For In2IBr (Cm), which biaxial strain in the (001) plane gives a strain normal to the plane of 1.2 %, within 0.2 %? We answer this with calculations in SIESTA, using LDA. A run may be requested at -2, -1, +1 and +2 %, but not at any other setting.

We begin at +1 %, which gives -1.1 %.

So far the result is too low. Given that a crystal that is stretched in a plane usually gets thinner across it, the setting on the side indicated is -2 %, and it yields 2.3 %.

From the last two runs, a linear estimate places the target near -1.0 %. The run at -1 %, the nearest available, yields 1.1 %.

The value lies inside the tolerance, so the search finishes with three runs.